Finding a crystal with a set change in volume per atom among indium-doped crystals that contain germanium

The question is which of 12 indium-doped crystals that contain germanium has a change in volume per atom of 1.15 %, within 0.10 %. I answer it by calculating the candidates one after another with PBEsol in VASP 6.6.1.

Here are the known values of the distance to the site's neighbours for the candidates, taken from earlier calculations.

| candidate | crystal structure | defect | mean distance to neighbours (Å) |
|---|---|---|---|
| Ta6SiGe | Pm-3 | In-doped, cell of 32 atoms | 2.955 |
| YCo2Ge2 | I4/mmm | In-doped, cell of 25 atoms | 2.502 |
| Si2GeSnO8 | Pm | In-doped, cell of 48 atoms | 2.088 |
| SiGe3Sn2 | P3m1 | In-doped, cell of 24 atoms | 2.578 |
| Cu2GeO4 | I4_1/amd | In-doped, cell of 28 atoms | 2.071 |
| Ge2SiN4 | spinel | In-doped, cell of 56 atoms | 2.067 |
| Ge3Sn | P-3m1 | In-doped, cell of 32 atoms | 2.623 |
| Si6GeSn | P-42m | In-doped, cell of 32 atoms | 2.513 |
| SiGe5N8 | I-4 | In-doped, cell of 28 atoms | 2.078 |
| Si4Ge3Sn | P3m1 | In-doped, cell of 32 atoms | 2.523 |
| Mg2Ge | antifluorite | In-doped, cell of 48 atoms | 2.814 |
| ZnGeN2 | R3m | In-doped, cell of 28 atoms | 2.156 |

Among indium-doped crystals that contain germanium, earlier results show that a larger distance to the site's neighbours mostly goes with a smaller change in volume per atom. I let this guide which candidate to try.

I started with In-doped Cu2GeO4. Its change in volume per atom comes out as 2.55 %. Since the result is too high, I moved to In-doped YCo2Ge2, whose distance to the site's neighbours is larger at 2.502 Å. The result is 2.31 %. Above target, so the next candidate is In-doped Mg2Ge, with a larger distance to the site's neighbours of 2.814 Å. It gives 1.20 %. This crystal is the one that matches the target of 1.15 %, so the search is complete.